Screening crystals that contain tin for a prescribed minimum direct gap

Among 12 crystals that contain tin, we seek one with a minimum direct gap of 2.09 eV within 0.10 eV. The minimum direct gap is calculated for one candidate at a time with PBEsol in the unnamed plane-wave code. The following table gives the formation energy of the candidates, taken from previous calculations.

| candidate | formation energy (eV/atom) |
|---|---|
| CaCdSn2P4 (I-4) | -0.2434 |
| SnSiO4 (Cmmm) | -2.1304 |
| SnO2 (P6_222) | -1.2617 |
| HfSn3O8 (P-42m) | -2.0796 |
| Sr4TiSnO8 (C2/m) | -2.8126 |
| Cs4GeSnCl12 (R-3m) | -1.5598 |
| SnO2 (P3_221) | -1.3508 |
| Lu2Sn2O7 (C2/m) | -2.4730 |
| Sn3PbO8 (Cmmm) | -1.5152 |
| Sr2CaGa3Sn3H3 (R3) | -0.4857 |
| Sr2TiSnO6 (Pmm2) | -2.7578 |
| PtSnSe4 (Imma) | -0.3824 |

The choice of the next candidate is informed by earlier results for crystals that contain tin, in which the minimum direct gap tends to be smaller where the formation energy is higher. For the first candidate, PtSnSe4, the calculation yields 0.27 eV. The value lies below the target. The next candidate, HfSn3O8, has a lower formation energy of -2.0796 eV/atom and gives 1.75 eV. The linear estimate based on the preceding two results gives a formation energy of roughly -2.4695 eV/atom. We therefore calculate Lu2Sn2O7 (-2.4730 eV/atom), the closest remaining candidate, and obtain 2.63 eV. A linear estimate places the target at a formation energy of about -2.2316 eV/atom. Among the candidates still available, SnSiO4 (-2.1304 eV/atom) lies nearest and returns 2.11 eV. Its result meets the target of 2.09 eV, so this is the crystal that was looked for.